The task: find one of 11 films that contain boron whose ionisation energy is 7.54 eV, within 0.09 eV. We calculate candidates one by one with HSE06@PBE in GPAW 26.7.0. All structures are first relaxed with PBE. Only then do we compute the values. We already know the band gap of every candidate from earlier calculations. Here they are.

| candidate | crystal structure | film | band gap (eV) |
|---|---|---|---|
| LaBO3(010) | P2_1/m | 10.3 Å | 6.35 |
| LiGeBO4(100) | I-4 | 6.8 Å | 5.07 |
| AlBN2(11-20) | P3m1 | 7.2 Å | 3.63 |
| Sr2MgB2O6(100) | C2/m | 8.0 Å | 4.77 |
| GaBP2(11-20) | P3m1 | 7.1 Å | 1.66 |
| Al3B3SbN5(11-20) | – | 9 Å, Sb at the surface | 1.90 |
| AlB2SbP2(11-20) | P3m1 | 7.2 Å | 0.97 |
| AlBPN(11-20) | P3m1 | 4.8 Å | 2.32 |
| InBSbP(11-20) | P3m1 | 3.9 Å | 1.46 |
| Al3B2P5(100) | Imm2 | 3.6 Å | 2.18 |
| BN(110) | zinc blende | 6.4 Å | 3.73 |

For films that contain boron, earlier results link the two properties: when the band gap is larger, the ionisation energy is mostly higher. We choose candidates with this in mind.

We start with AlBN2(11-20). The result is 5.82 eV.

The result lies below the target. The next candidate needs a larger band gap. We take LaBO3(010) (6.35 eV) and get 7.62 eV.

This crystal meets the target. No further calculation is needed.